**The Fermi velocity across elemental crystals and the search for a desired value**

The question is which of 13 elemental crystals has a Fermi velocity of 2.839 ×10⁵ m/s, to within 0.400 ×10⁵ m/s. The Fermi velocity is calculated for one candidate at a time with VASP 6.6.1 at the PBE+rVV10L level.

For each candidate the volume per atom has been computed before, and the results are set out here.

| candidate | structure | volume per atom (Å³) |
|---|---|---|
| Ru | fcc | 13.704 |
| Pt | hcp | 15.568 |
| Pb | hcp | 30.819 |
| Ti | P6/mmm | 16.939 |
| Ni | fcc | 10.741 |
| Co | fcc | 10.769 |
| Pt | fcc | 15.455 |
| Ag | bcc | 17.564 |
| Ag | fcc | 17.378 |
| Bi | fcc | 31.213 |
| Ag | P6_3/mmc | 17.409 |
| Bi | Pm-3m | 34.529 |
| Cu | fcc | 11.811 |

Earlier results for elemental crystals show that those with a larger volume per atom mostly have a higher Fermi velocity, and this guides the choice of candidate. We begin with Cu, which gives 10.902 ×10⁵ m/s. Being too high, the result points towards a smaller volume per atom. The choice falls on Ni (10.741 Å³), which gives 2.793 ×10⁵ m/s. As the value lies within the tolerance of the target, this crystal is the one sought, found after two runs.